**Ionisation energy as a selection criterion for films with (010) faces**

The aim is to identify which of 13 films with (010) faces has an ionisation energy of 5.37 eV within 0.10 eV. Candidates are calculated one after another with HSE06@PBE in GPAW. Prior to these calculations, all structures were relaxed with PBEsol. For each candidate, the band gap obtained in earlier calculations is shown below.

```json
[
  {"candidate": "AlIn2As3(010)", "crystal structure": "Imm2", "film": "12.6 Å", "band gap (eV)": 1.58},
  {"candidate": "BiSbTe2Se(010)", "crystal structure": "Cm", "film": "4.2 Å", "band gap (eV)": 1.79},
  {"candidate": "MgSnO2(010)", "crystal structure": "P2_1/m", "film": "7.0 Å", "band gap (eV)": 2.73},
  {"candidate": "Hf2In2O7(010)", "crystal structure": "C2/m", "film": "13.5 Å", "band gap (eV)": 4.27},
  {"candidate": "GaInN2(010)", "crystal structure": "Pmc2_1", "film": "5.8 Å", "band gap (eV)": 1.82},
  {"candidate": "Mg2ZnO3(010)", "crystal structure": "Immm", "film": "8.5 Å", "band gap (eV)": 4.22},
  {"candidate": "Cd3Se2S(010)", "crystal structure": "Imm2", "film": "12.7 Å", "band gap (eV)": 2.05},
  {"candidate": "SiGeAs2O(010)", "crystal structure": "Cc", "film": "12.7 Å", "band gap (eV)": 1.52},
  {"candidate": "PbSO3(010)", "crystal structure": "P2_1/m", "film": "5.3 Å", "band gap (eV)": 4.39},
  {"candidate": "RbInBr4(010)", "crystal structure": "P2_1/c", "film": "10.8 Å", "band gap (eV)": 3.49},
  {"candidate": "Si2Ge3Sn(010)", "crystal structure": "Imm2", "film": "12.1 Å, H-capped", "band gap (eV)": 1.17},
  {"candidate": "SrCl2(010)", "crystal structure": "Pnnm", "film": "16.6 Å", "band gap (eV)": 6.42},
  {"candidate": "AlGa2N3(010)", "crystal structure": "Imm2", "film": "18.9 Å", "band gap (eV)": 3.48}
]
```

In earlier results for films with (010) faces, the ionisation energy is mostly higher when the band gap is larger. The selection of candidates is based on this. For Cd3Se2S(010), the first candidate, the calculated ionisation energy is 6.35 eV. A smaller band gap is sought in the next candidate because the last result lies above the target. This leads to Si2Ge3Sn(010), with 1.17 eV, which gives 4.47 eV. A linear estimate from the last two results places the target near a band gap of 1.59 eV. The closest remaining candidate is AlIn2As3(010), at 1.58 eV, which yields 5.30 eV. The search ends here, since this crystal reaches the target of 5.37 eV within the tolerance after three runs.